Our aim is a volume per atom of 10.31 Å³ for Zr2CrMo5N8 (P2/m), within 0.01 Å³, by choosing the pressure. We find the right setting through r2SCAN calculations done with VASP. Only the following settings can be computed: 0, 3, 6 and 9 GPa.

At 6 GPa, the first calculation yields 10.13 Å³. We know that pressure lowers the volume per atom. With the current value too low, this points to 0 GPa as the next setting, and the run there gives 10.31 Å³. This value is close enough to the target, so the search is finished.